# Picking a crystal by its effective hole mass from among crystals of space group P3m1 that contain sulfur

Using r2SCAN in the unnamed code, I searched 11 crystals of space group P3m1 that contain sulfur for an effective hole mass of 0.48 mₑ, within 0.01 mₑ, one calculation at a time.

Here is the minimum direct gap of each candidate, as found in earlier calculations.

| candidate | minimum direct gap (eV) |
|---|---|
| Zn5CdSe2S4 | 1.9 |
| MgZn5Te5S | 1.1 |
| Mg6TeSeS4 | 1.9 |
| ZnCd5Se3S3 | 1.1 |
| MgZn5Se2S4 | 2.2 |
| Mg3Cd3SeS5 | 1.7 |
| ZnHgS2 | 0.6 |
| Cd5HgSe3S3 | 0.6 |
| Mg3Hg3SeS5 | 0.5 |
| Mg3Zn3SeS5 | 2.5 |
| Zn5PbTe5S | 0.9 |

For crystals of space group P3m1 that contain sulfur, earlier results show a clear tendency: a larger minimum direct gap mostly comes with a larger effective hole mass. I let this guide the choice. I started with Zn5CdSe2S4, which gives 0.41 mₑ. The value is too low, so the next candidate has a larger minimum direct gap: Mg3Zn3SeS5, at 2.5 eV, giving 0.48 mₑ. With this, the search is over: this crystal is the one I was after.